Locating the biaxial strain in the (100) plane at which CuInS2 (I-42d) reaches a set density

For CuInS2 (I-42d), we look for the biaxial strain in the (100) plane at which the density equals 4.743 g/cm³ to within 0.005 g/cm³. Each run uses HSE06 in the unnamed code. The available runs cover -3, -2, -1 and 0 % and no other settings.

We start at 0 % and obtain 4.673 g/cm³. So far the result is too low. It is known that stretching a crystal usually lowers its density. This points to −2 % as the next setting, which yields 4.742 g/cm³. With this, the target is met and the search is complete.